The target is a minimum direct gap of 0.357 eV, within 0.050 eV. The candidates are 11 crystals of space group R3m. One candidate at a time is calculated with LDA in SIESTA. The structures used here come from an earlier relaxation with r2SCAN. The table gives the known mean atomic mass for every candidate.

```
candidate    mean atomic mass (u)
Al4CdAs4Se                     60
MgHgTe2                       120
B5SbAs3P                       43
Zr4NiPt3Ge4                   108
Al3In2As2P3                    55
Al2Ga3P5                       42
Al4CdAs4Te                     65
Al4CdAs4S                      55
MgZn2Cd2Te5                   102
Ge2SiN4                        33
Al2O3                          20
```

For crystals of space group R3m, the mean atomic mass and the minimum direct gap tend to move in opposite directions. A higher mean atomic mass usually means a smaller minimum direct gap. The search uses this pattern.

The first candidate is MgZn2Cd2Te5. Its minimum direct gap comes out as 0.719 eV. The value is too high. The search moves to a higher mean atomic mass. For Zr4NiPt3Ge4, with 108 u, the result is 1.282 eV. The calculation for Zr4NiPt3Ge4 did not bring the target closer. Clearly the mean atomic mass does not decide alone. The search continues. Since the value is too high, we picked MgHgTe2, which has a higher mean atomic mass of 120 u. The result is 0.390 eV. This crystal meets the target of 0.357 eV. The search ends here.